# Finding the share of As replaced by P that gives RbCd4As3 (R-3m) its target mean nearest-neighbour distance

For RbCd4As3 (R-3m), we are looking for the share of As replaced by P that gives a mean nearest-neighbour distance of 2.83 Å within 0.01 Å. Each run is a PBE calculation in SIESTA. For now, the set of settings we can run is limited to 0, 16.7, 50, 83.3 and 100 %.

First up is the run at 16.7 %, which gives 2.80 Å.

That is too low, and one run doesn't tell us which way to go, so we tried 0 % next. It gives 2.83 Å.

This meets the target of 2.83 Å within the tolerance, and the search is finished.